# The pressure at which InCd2Ag4Pd (R-3m) reaches a target lattice parameter a

The question here is which pressure sets the lattice parameter a of InCd2Ag4Pd (R-3m) to 4.652 Å, within 0.005 Å, and we answer it with PBE calculations in VASP. Calculations are possible at 0, 1.5, 3, 4.5 and 6 GPa and at no intermediate or further settings.

Our first run uses 0 GPa and returns 4.724 Å. The current result is too high. It is known that pressure usually shortens the lattice parameters. The search accordingly steps to 1.5 GPa, where the value becomes 4.698 Å.

From a linear estimate through the last two runs, the target lies at about 4.2 GPa. The closest setting we can use is 4.5 GPa, which gives 4.653 Å. With this value inside the tolerance, no further run is needed.